Calculations with PBE in VASP serve to establish the biaxial strain in the (0001) plane at which Zr2CN (R-3m) attains a mean nearest-neighbour distance of 2.3417 Å, within 0.0009 Å. The available runs are restricted to the settings 0, +0.5, +1 and +1.5 %.

The search starts at 0 %, where the result is 2.3241 Å. The last value was too low. Because stretching a crystal usually moves its atoms apart, the search continued at +1 %, where the value is 2.3355 Å. Drawing a straight line through the two most recent results gives about +1.54 % for the target. The run at +1.5 %, the nearest available setting, gives 2.3413 Å. The value is within the tolerance of the target, so the search stops here, after three runs in total.